At what biaxial strain in its plane does Bi2S3 (single layer) have an electron affinity of 5.3 eV, within 0.1 eV? Calculations with WC in PySCF 2.15.1 answer this. The geometries used here come from an earlier relaxation with r2SCAN. The data cover the settings -2, -1, 0, +1 and +2 % and no others.

Starting at 0 % yields 5.6 eV. This is too high. A single run does not show which way to go, so a second run is made at -1 %. It gives 5.5 eV. On a straight line through the previous two results the target falls at about -3.0 %. Running at -2 %, the nearest setting, gives 5.3 eV. Here the result is close enough to 5.3 eV to fall within the tolerance, which ends the search.